We search 10 films with (010) faces for one with a minimum direct gap of 0.31 eV, within 0.05 eV. Each candidate is calculated separately with PBEsol in VASP.

Here is the mean nearest-neighbour distance of each candidate, taken from earlier calculations.

```
candidate        crystal structure                    film  mean nearest-neighbour distance (Å)
AgIrTe4(010)                P2_1/c                   6.6 Å                               2.6392
GaIn2As2P(010)                  Cm                   6.2 Å                               2.4552
ScOF(010)                   P2_1/c                   5.1 Å                               1.9519
In6Sb2AsP3(010)                 Cm                  13.0 Å                               2.5900
GaAlSb2(010)                Pmc2_1                   7.5 Å                               2.6313
Al4Sb3As(010)                   Cm                   8.6 Å                               2.5572
Ga4InP5(010)                    Cm                   7.8 Å                               2.3494
Zn3CdO4(010)                    Cm                   8.3 Å                               1.9530
HfZn2SnO6(010)              P2_1/c                   5.4 Å                               1.9407
Ta2O5(010)                       –  13 Å, O at the surface                               1.9285
```

For films with (010) faces, those with a larger mean nearest-neighbour distance mostly have a smaller minimum direct gap. We use this to choose the next candidate. We calculate GaAlSb2(010) first and get 0.74 eV. The value is above the target. We move to a larger mean nearest-neighbour distance and try AgIrTe4(010) (2.6392 Å), which gives 0.29 eV. This is the crystal we wanted. We stop here.